We look for the share of Si replaced by Sn that brings the volume per atom of SiO2 (P6_3/mmc) to 17.01 Å³, allowing a deviation of 0.60 Å³. Each run uses MACE-MPA-0 in MACE. Only the settings 0, 25, 50, 75 and 100 % are available for the runs, so the answer has to be one of these.

The first run, at 50 %, gives 22.91 Å³. The value lies above the target, but from one run we cannot tell which way to move. A run at 0 % gives 17.29 Å³. No more runs are needed, since this result is within the tolerance of the target.